The task is to find the shear strain between [001] and [110] that brings the maximum zone-centre phonon frequency without LO shift of NiSi2 (fluorite) to 348.2 cm⁻¹ within 0.9 cm⁻¹. To this end, calculations were performed with PBEsol in GPAW 26.7.0. It should be noted that results can be obtained only at 0, +1.8, +3.6 and +5.4 %.

The initial run was made at +1.8 % and produced 337.2 cm⁻¹.

As the value is too low and the direction of the dependence is not yet known, a second run followed at 0 %, with the result 330.7 cm⁻¹.

A straight line through the last two runs reaches the target at about +4.8 %. The nearest available setting is +5.4 %, which gave 348.6 cm⁻¹.

The search is therefore complete, having required three runs in total.